I want the volume per atom of MgCu2SnS4 (I-4) to come to 21.44 Å³, within 0.02 Å³, and I search for the biaxial strain in the (001) plane that achieves this with PBE calculations in VASP 6.6.1. Keep in mind that the calculations cover just 0, +1, +2 and +3 %. Values in between were not computed.

Starting at 0 %, I obtain 21.15 Å³.
With the value too low, I look at what we know: stretching a crystal usually gives it more volume. This points me to +2 %, and that run gives 21.45 Å³.
That is close enough to 21.44 Å³, and the search ends.
By interpolation between runs, the setting for exactly 21.44 Å³ is about +1.93 %.